**Choosing among crystals of four elements to match a set mean nearest-neighbour distance**

Using PBEsol in CP2K 2026.2, we look through 10 crystals of four elements one by one for a mean nearest-neighbour distance of 1.9783 Å, within 0.0300 Å. Below, each candidate is listed with its known mean atomic mass.

```json
[
  {"candidate": "AlIn3As3P", "structure": "R3m", "mean atomic mass (u)": 78},
  {"candidate": "Na3Co3GeO8", "structure": "P2/m", "mean atomic mass (u)": 30},
  {"candidate": "YAlInN3", "structure": "P3m1", "mean atomic mass (u)": 45},
  {"candidate": "KNb4O5F", "structure": "P4/mmm", "mean atomic mass (u)": 46},
  {"candidate": "Li3Al2GaO6", "structure": "C2/m", "mean atomic mass (u)": 20},
  {"candidate": "BaTiAg2Sb4", "structure": "P4mm", "mean atomic mass (u)": 111},
  {"candidate": "W2SiGeTe8", "structure": "Pmmm", "mean atomic mass (u)": 124},
  {"candidate": "Co3RuSi3Ge", "structure": "R3", "mean atomic mass (u)": 54},
  {"candidate": "Hf2TiTaSi4", "structure": "Pmmm", "mean atomic mass (u)": 87},
  {"candidate": "Al5Ni3CuIr", "structure": "P4mm", "mean atomic mass (u)": 57}
]
```

In earlier work on crystals of four elements, the mean nearest-neighbour distance has generally been larger where the mean atomic mass is higher, so we pick candidates with that in mind.

A first calculation, for Al5Ni3CuIr, yields a mean nearest-neighbour distance of 2.5129 Å. Since the value is too high, a crystal with a lower mean atomic mass comes next. That is Li3Al2GaO6, at 20 u, and it yields 1.9762 Å. This is the crystal in question, found after two runs.